The task here is to find the isotropic strain that brings the band gap of MoTe2 (2H-MoS2 type) to 0.55 eV, with a tolerance of 0.01 eV. The answer comes from calculations with PBE+D3(BJ) using the unnamed plane-wave code. Calculations are available only at the following settings: -2.54, -1.26, -0.62 and 0 %.

The first run, at 0 %, gives 0.61 eV. Since the first run already sat at one end of the range of settings and its value was too high, the remaining candidates all lie on one side of it. Of these, -1.26 % comes next, and it gives 0.48 eV.

A linear estimate from the last two runs puts the target at about -0.58 %. The nearest setting we can use is -0.62 %, and it gives 0.55 eV. That is close enough to 0.55 eV, and the search stops after three runs.